The biaxial strain in the (100) plane at which ZrO2 (P4_2/mnm) reaches a target volume per atom

Which biaxial strain in the (100) plane gives ZrO2 (P4_2/mnm) a volume per atom of 12.979 Å³, within 0.020 Å³? We address this with PET-OMat-S+D3(BJ) calculations in UPET 0.3.1. Calculations are available only at -2.4, -1.2, 0, +1.2 and +2.4 %.

We begin with 0 %, which gives 12.889 Å³. The current result is too low. It is known that stretching a crystal usually gives it more volume. This points to +2.4 %, which yields 13.092 Å³.

We draw a straight line through the last two results. It reaches the target at about +1.1 %. At +1.2 %, the nearest option, we obtain 12.992 Å³. With this result inside the tolerance, the search stops.